This search looked for a crystal among 8 crystals of space group R-3m whose Debye temperature was 205 K to within 10 K. Each candidate was calculated separately with r2SCAN in VASP. For each candidate, mean nearest-neighbour distance was available from earlier calculations and is shown here.

| candidate | mean nearest-neighbour distance (Å) |
|---|---|
| BaGeF6 | 1.930 |
| BaTiF6 | 1.989 |
| InBiTe2 | 3.209 |
| MgSn3C4N8 | 1.530 |
| Sc3InN4 | 2.263 |
| InCuO2 | 1.924 |
| Pb2SeS | 3.020 |
| Ti2Co3Ir3 | 2.620 |

Candidates were picked using a trend seen in earlier results for crystals of space group R-3m, where those with a larger mean nearest-neighbour distance mostly showed a lower Debye temperature. For the first candidate, Ti2Co3Ir3, the calculated Debye temperature was 467 K. The result was above the target, so the next candidate had a larger mean nearest-neighbour distance. This was InBiTe2 (3.209 Å), which gave 182 K. A straight line through the last two results gave about 3.161 Å for the mean nearest-neighbour distance at the target. The candidate left closest to this was Pb2SeS, at 3.020 Å, and it gave 220 K. The search ended without a match. Based on the results so far and the rule that guided the search, the wanted crystal was expected to have a mean nearest-neighbour distance between 3.020 Å and 3.209 Å, but none of the untried candidates fell in that range. The closest result was that of Pb2SeS, at 220 K.